This section determines the biaxial strain in the (0001) plane at which Ti2TaAlC2 (P6_3/mmc) has a density of 7.206 g/cm³, within 0.020 g/cm³, using PBEsol in GPAW. At present, runs can be set up at -3.6, -2.4, -1.2 and 0 % only.

Starting at 0 %, the calculation yields 7.106 g/cm³. So far the value is too low. Since stretching a crystal usually lowers its density, the next setting lies on the side that corrects this, and -1.2 % gives 7.218 g/cm³. With this, the search is complete after two runs.